### Finding the share of As replaced by Sb at which ZnGaAsS (R3m) reaches a target band gap

The band gap of ZnGaAsS (R3m) should come to 0.7 eV, within 0.1 eV. Calculations in the unnamed code with r2SCAN+D3(BJ)-ATM show at which share of As replaced by Sb this happens. Runs are possible only at 0, 33.3, 66.7 and 100 %.

We start at 33.3 % and get 1.1 eV. The value lies above the target, and a single point gives no direction. We therefore try 100 % and get 0.2 eV. The linear estimate from the last two runs is about 63 %. We run at 66.7 %, the closest available setting, and get 0.7 eV. That is within the tolerance. The search ends after three runs.

The following table gives every run, in the order it was made.

```
share replaced (%),band gap (eV)
33.3,1.1
100,0.2
66.7,0.7
```